**Target minimum direct gap of CsPbBrCl2 (P4/mmm): scan over biaxial strain in the (100) plane**

Calculations with revPBE+D3(BJ) in PySCF were run for CsPbBrCl2 (P4/mmm) to find the biaxial strain in the (100) plane giving a minimum direct gap of 1.93 eV, within 0.01 eV. The geometries came from an earlier relaxation with PBE. The available settings were -2.4, -1.2, 0, +1.2 and +2.4 %, and no runs were made at other values.

The first run, at 0 %, gave 1.96 eV. Because the value was too high and one run could not tell the direction, the next run was placed at +2.4 %. It gave 2.00 eV. That moved away from the target, and we turned to the other side with a run at -1.2 %, which gave 1.93 eV. With this result inside the tolerance, the search was complete after three runs.